We want the biaxial strain in the (010) plane at which MgHf2O5 (Cmcm) has a strain normal to the plane of 0.757 %, with a tolerance of 0.080 %. Each run is a SevenNet-0 calculation in SevenNet 0.13.0. The available settings are -1, -0.5, +0.5 and +1 %. Values between them cannot be run.

The first setting tried is +0.5 %, which gives -0.384 %. The next run uses -0.5 % and gives 0.390 %. This choice follows from two facts: the value so far is too low, and a crystal that is stretched in a plane usually gets thinner across it. A linear estimate from the last two runs puts the target near -0.97 %. We use the closest available setting, -1 %. It gives 0.783 %. No further runs are needed, because this value is within the tolerance. In total, the search took three runs.